We calculate the band gap of 10 crystals that contain germanium one by one with DD-RSH-CAM in the unnamed code until one reaches 6.55 eV within 0.20 eV. We relax the crystal structures with r2SCAN before these calculations. Each candidate comes with a known mean atomic mass, listed below.

<table>
<tr><th>candidate</th><th>structure</th><th>mean atomic mass (u)</th></tr>
<tr><td>Sc2Ge2O7</td><td>C2/m</td><td>31.6</td></tr>
<tr><td>GeO2</td><td>P3_121</td><td>34.9</td></tr>
<tr><td>MgGeO3</td><td>Cmcm</td><td>29.0</td></tr>
<tr><td>GeF3</td><td>Fm-3m</td><td>32.4</td></tr>
<tr><td>Hf2GeN4</td><td>I-42d</td><td>69.4</td></tr>
<tr><td>Zr2GeSnO8</td><td>I-4</td><td>41.8</td></tr>
<tr><td>Zr2SiGeO8</td><td>I-4</td><td>34.3</td></tr>
<tr><td>GeO2</td><td>rutile</td><td>34.9</td></tr>
<tr><td>GeSn3O8</td><td>Immm</td><td>46.4</td></tr>
<tr><td>ZnGeP2</td><td>I-42d</td><td>50.0</td></tr>
</table>

For crystals that contain germanium, earlier results show that the band gap mostly falls as the mean atomic mass rises, with a higher mean atomic mass giving a smaller band gap. This steers the search.

For GeO2 (P3_121), the first candidate, we get 7.96 eV.

To bring the value down, we take Zr2GeSnO8, a crystal with a higher mean atomic mass of 41.8 u. The result is 6.62 eV.

With this result the crystal matches 6.55 eV, and the search stops after two runs.